For W2SiC (R-3m), the Fermi velocity is to reach 5.329 ×10⁵ m/s, within 0.005 ×10⁵ m/s. The pressure needed for this is found with r2SCAN calculations in VASP. Values can be obtained at 0, 1.5, 3 and 4.5 GPa, but not in between.

At 3 GPa, the first run gives 5.304 ×10⁵ m/s. This is too low. One run does not show which way to go. So a second run is made at 1.5 GPa. It gives 5.275 ×10⁵ m/s.

A straight line through the last two points crosses the target at about 4.3 GPa. The run at 4.5 GPa, the nearest setting, gives 5.331 ×10⁵ m/s. With this, the target is reached. Three runs were needed in total.

All runs described above are collected in the following table. They appear in the order of calculation.

| pressure (GPa) | mean Fermi velocity (×10⁵ m/s) |
|---|---|
| 3 | 5.304 |
| 1.5 | 5.275 |
| 4.5 | 5.331 |